### Volume per atom of Ba4ZrHfTi2O12 (Amm2) as a function of biaxial strain in the (100) plane

At what biaxial strain in the (100) plane does the volume per atom of Ba4ZrHfTi2O12 (Amm2) come to 14.608 Å³, within 0.040 Å³? To answer this, we carried out PBE calculations with the unnamed plane-wave code. The setting can take only the values -2, -1, 0, +1 and +2 %, and no other values were available for the calculations.

The first run, at 0 %, gives 14.198 Å³.

Our value is too low. We know that stretching a crystal usually gives it more volume, so the next setting to try is +1 %, and it yields 14.395 Å³.

A straight line through the last two runs reaches the target at about +2.1 %. The nearest available setting is +2 %, which gives 14.591 Å³.

That result lies within the tolerance, so the search stops after three runs.